**Adjustment of pressure to reach a prescribed volume per atom for ZrPbS (P4/nmm)**

Sought is the pressure at which ZrPbS (P4/nmm) has a volume per atom of 21.31 Å³, within 0.02 Å³. Calculations with PBEsol in VASP are used. Runs are restricted to 0, 0.5, 1 and 1.5 GPa, and no other settings can be used.

The first run, at 1 GPa, gives 21.22 Å³. It is known that pressure lowers the volume per atom. With the current value too low, 0 GPa was therefore chosen next, and 21.43 Å³ was obtained. Linear estimation from the last two runs gives about 0.57 GPa. The run is made at 0.5 GPa, the closest available, with the result 21.32 Å³. Since the target is reached within the tolerance, the search is complete.